The electron affinity should be 3.981 eV, within 0.040 eV. Candidates: 9 films that contain aluminium, calculated in turn with LDA in GPAW. Earlier calculations give the band gap of each candidate:

```
candidate         crystal structure    film  band gap (eV)
AlP(11-20)                 wurtzite   5.8 Å            1.2
AlIn3As4(010)                    Cm  10.5 Å            0.7
Al2GaAsP2(11-20)               P3m1   5.9 Å            0.3
AlGa4As5(010)                    Cm   6.0 Å            0.1
Al2SbAs(11-20)                  R3m  10.4 Å            0.5
GaAl3As4(010)                    Cm   4.0 Å            1.9
Al2In2As3P(010)                  Cm   8.2 Å            1.2
AlAs(10-10)                wurtzite  13.8 Å            1.4
AlIn2As2P(010)                   Cm   8.3 Å            1.1
```

Earlier results for films that contain aluminium show that those with a larger band gap mostly have a smaller electron affinity. This guides the choice of the next candidate.

The search starts at Al2SbAs(11-20), which gives an electron affinity of 4.708 eV. Above target. Next is AlP(11-20), with a larger band gap of 1.2 eV: 4.711 eV. The rule of thumb fails for AlP(11-20): its result moved away from the target. So band gap is not the only factor. The search goes on. To bring the value down, GaAl3As4(010) is chosen for its larger band gap (1.9 eV). Result: 3.963 eV. The result is close enough to 3.981 eV, and the search ends with this crystal.